Finding the biaxial strain in the (001) plane that gives NbCrCN (P4/mmm) a chosen density

Runs in SevenNet with SevenNet-l3i5 are used to find the biaxial strain in the (001) plane at which the density of NbCrCN (P4/mmm) comes to 6.800 g/cm³, to within 0.010 g/cm³. Runs are possible only at 0, +0.8, +1.6 and +2.4 %.

A first run is made at +0.8 %. It gives 6.884 g/cm³.
The value so far is too high. Since stretching a crystal usually lowers its density, the next setting is +1.6 %, on the side this points to. It gives 6.800 g/cm³.
The result is within the tolerance. The search is complete after two runs.